# Tuning the in-plane stress of Na2CoSnO4 (C2/m) by biaxial strain in the (001) plane

To find out which biaxial strain in the (001) plane brought the in-plane stress of Na2CoSnO4 (C2/m) to -2.3 GPa (within 0.4 GPa), I did a series of calculations in the unnamed plane-wave code with PBE. I was limited to runs at -2, -1, +1 and +2 %, so no intermediate settings were tried.

Starting at -2 %, I got -4.3 GPa. Since more stretching needs more tensile stress and the current value was too low, the next run went to -1 %. That run gave -2.1 GPa.

That matched the target of -2.3 GPa within the tolerance, so I stopped. An interpolation between the calculated points gave about -1.09 % for exactly -2.3 GPa.